### Matching a target maximum zone-centre phonon frequency without LO shift within crystals that contain antimony

Goal: among 12 crystals that contain antimony, one with a maximum zone-centre phonon frequency without LO shift of 290 cm⁻¹, within 7 cm⁻¹. Candidates run one by one with PBEsol+D3(BJ) in SIESTA 5.4.2.

Volume per atom for each candidate, from earlier calculations:

| candidate | volume per atom (Å³) |
|---|---|
| Ga4SbAsP2 (R3m) | 22.53 |
| GaSb (wurtzite) | 28.11 |
| AlInSbAs (P-4m2) | 28.09 |
| Al3Sb2As (I-4m2) | 26.62 |
| KMgSb (P4/nmm) | 29.43 |
| Ga3Sb2As (I-4m2) | 26.21 |
| Al2SbAs (R3m) | 25.63 |
| Sb2Te3 (R-3m) | 30.60 |
| GaInSb2 (P3m1) | 31.00 |
| In3Sb2As (I-4m2) | 31.88 |
| GaHgSbSe (R3m) | 27.65 |
| Al2GaSb2As (P3m1) | 26.46 |

In earlier results for crystals that contain antimony, the maximum zone-centre phonon frequency without LO shift is mostly lower when the volume per atom is larger. This is used to pick candidates.

Run 1 is AlInSbAs, with maximum zone-centre phonon frequency without LO shift at 346 cm⁻¹. The result is too high, so Sb2Te3 follows, its volume per atom larger at 30.60 Å³. Result 175 cm⁻¹. Linear estimate from the last two results: volume per atom about 28.91 Å³. Closest remaining is KMgSb, at 29.43 Å³, giving 287 cm⁻¹. This crystal meets the target of 290 cm⁻¹ within tolerance. Search ends.